**The elastic constant C12 of crystals with the wurtzite structure and the search for a target value**

We look among 11 crystals with the wurtzite structure for one with an elastic constant C12 of 152.2 GPa, within 5.0 GPa. The elastic constant C12 is calculated with SevenNet-l3i5 in SevenNet, one candidate after another.

The following table gives the volume per atom for each candidate. All values come from earlier calculations.

| candidate | volume per atom (Å³) |
|---|---|
| CuBr | 23.1 |
| GePb | 33.4 |
| MoN | 12.0 |
| CuI | 27.9 |
| CdS | 26.2 |
| HgS | 27.1 |
| AlN | 10.6 |
| SiC | 10.5 |
| ZnTe | 29.7 |
| MgTe | 34.5 |
| InSb | 36.6 |

Earlier results for crystals with the wurtzite structure show that those with a larger volume per atom mostly have a lower elastic constant C12. We use this to guide the choice among the candidates.

1. Our first calculation is for HgS, and the result is 43.1 GPa.
2. We are below the target, so a crystal with a smaller volume per atom comes next. For SiC, with 10.5 Å³, the value is 152.7 GPa.

This value lies within the tolerance of the target, so this crystal is the one we were looking for.